### Tuning the lattice parameter c of NbN (wurtzite) by pressure

The task is to find the pressure for which the lattice parameter c of NbN (wurtzite) equals 5.953 Å, allowing 0.001 Å. Runs are done with PBEsol in GPAW 26.7.0. We are restricted to 0, 3, 6 and 9 GPa. Any other setting cannot be run.

Run 1, at 0 GPa, gives 5.955 Å. As the value is too high and pressure usually shortens the lattice parameters, the search moves to 3 GPa. This gives 5.949 Å. Result: no setting found. 0 GPa and 3 GPa bracket the target of 5.953 Å but both miss it by more than the tolerance, and no setting lies between them. Best is 0 GPa (5.955 Å). Linear estimate for the target: about 1.0 GPa.